The question is at which strain along [110] under uniaxial stress the volume per atom of Ba2YTaO6 (P4/mmm) reaches 15.852 Å³, within 0.020 Å³. I answered it with CHGNet 0.3.0 calculations in the chgnet package. Runs are possible only at -2, -1, 0, +1 and +2 %.

Starting at 0 % gives 15.691 Å³. The value so far is too low. Since stretching a crystal usually gives it more volume, the next run was +1 %, which gave 15.777 Å³. A straight line through the last two runs reaches the target at about +1.9 %. The nearest available setting is +2 %, which gives 15.859 Å³. The result is within the tolerance. The search is finished after three runs.